### Crystals of space group R3m: a search on density

Target: a density of 3.54 g/cm³, within 0.10 g/cm³. The candidates are 11 crystals of space group R3m. We run SevenNet-0 calculations in SevenNet 0.13.0, one crystal after another. Known values of mean atomic mass for the candidates:

```
candidate,mean atomic mass (u)
TiMoCN,42.46
Al2Ga3P5,41.80
LiSbSeO,55.92
Si6GeC7,23.23
Ga2In3Sb2As3,95.22
Zn5Te2Se2S,77.21
Si8Ge5C,42.85
Zn3Sn2O5,51.36
Zn3HgTe4,113.39
Hf2Ti2MoN5,61.87
ZnSiN2,30.37
```

For crystals of space group R3m, earlier results link mean atomic mass and density. A higher mean atomic mass usually means a higher density. The choice follows that link. First up is LiSbSeO, with a density of 5.33 g/cm³. Above target. The next choice is ZnSiN2, with a lower mean atomic mass of 30.37 u. Its result is 4.66 g/cm³. The result is above the target. The next candidate should have a lower mean atomic mass. We take Si6GeC7, whose mean atomic mass is 23.23 u, and get 3.59 g/cm³. The result is close enough to the target. So this crystal is the one we wanted.